Finding a crystal with a target density among crystals of space group Fmmm that contain tungsten

Among 10 crystals of space group Fmmm that contain tungsten, I look for a density of 17.6 g/cm³ within 0.3 g/cm³. Each candidate is calculated in turn with PBE in SIESTA. I use the known mean atomic mass of the candidates, given below, to guide the search.

```
candidate  mean atomic mass (u)
W3Mo2                    148.68
NbW2Si6                   69.90
TiW4                     156.65
NbW2                     153.53
VW4                      157.26
AlW2                     131.55
VW2Si6                    65.24
AgW6                     172.99
NbW2Mo2                  130.50
Ti3W4                    125.57
```

For crystals of space group Fmmm that contain tungsten, earlier results indicate that the density is mostly higher where the mean atomic mass is higher. This guides my choice. I start with VW4, whose density comes out as 16.6 g/cm³. Since the value is too low, the next candidate should have a higher mean atomic mass. I take AgW6 (172.99 u), which yields 17.5 g/cm³. The value agrees with 17.6 g/cm³ within the tolerance, so this crystal is the answer to the search.